The question here is at which biaxial strain in the (0001) plane the band gap of La4Y2O9 (R3) reaches 3.875 eV, within 0.006 eV. We answer it with PBEsol calculations in SIESTA 5.4.2. The available settings are limited to -1, -0.5, 0, +0.5 and +1 %.

We start at 0 % and get 3.931 eV.

Since the value is too high and one run shows no direction, we add a run at -1 %. It comes out at 3.988 eV.

From a straight line through the previous two runs, the estimate is about +0.98 %. The next run is at +1 %, as near to it as we can get, giving 3.875 eV.

This is close enough to the target, and no further runs are needed.